At what strain along [1-100] under uniaxial stress does ScAl2N3 (P3m1) have a band gap of 3.065 eV, within 0.010 eV? This is determined by calculation, using PBEsol in the unnamed plane-wave code. Calculations can only be run at the following settings: 0, +1.5, +3 and +4.5 %.

A first calculation at +3 % yields 3.048 eV.

The value is below the target. With only one point the direction is unknown, so we tried +1.5 %, which gives 2.994 eV.

The last step went the wrong way, so the next run was at +4.5 %, on the other side. It gives 3.096 eV.

Neither +3 % nor +4.5 % gives a result within tolerance, although the target of 3.065 eV lies between them and no setting sits between the two. The closer of the pair is +3 %, with 3.048 eV. Interpolating linearly gives an estimate of about +3.5 %.